To find which of 13 crystals that contain indium comes within 2 GPa of an elastic constant C11 of 103 GPa, I ran GFN1-xTB in tblite for one candidate at a time. Previous calculations provide the volume per atom for all candidates, as follows:

| candidate | structure | volume per atom (Å³) |
|---|---|---|
| AlGa2In3P6 | P31m | 23.9 |
| Al3GaIn3P7 | R3m | 23.6 |
| In4P3N | R3m | 24.4 |
| In4As3P | I-42m | 27.7 |
| Al5In2P7 | I-4m2 | 22.8 |
| Al3In3AsP5 | P3m1 | 23.9 |
| AlInP2 | I-42d | 23.7 |
| Ga2InAs3 | P3m1 | 24.5 |
| In3AsP2 | P-4m2 | 27.0 |
| Al2GaInP4 | R3m | 22.7 |
| In2AsP | I-42d | 27.2 |
| InB3N4 | P-43m | 8.2 |
| In4SbAsP2 | I-42m | 28.6 |

In earlier results for crystals that contain indium, the elastic constant C11 was mostly lower where the volume per atom was larger. I took this as the guide for the search.

I started with AlGa2In3P6. Its elastic constant C11 comes out as 114 GPa.

The value is too high, so a larger volume per atom is needed. Ga2InAs3, at 24.5 Å³, gives 92 GPa.

Since the value is too low, the next choice is In4P3N, whose volume per atom is smaller at 24.4 Å³. The result is 102 GPa.

This crystal is the one being sought, so the search ends after three runs.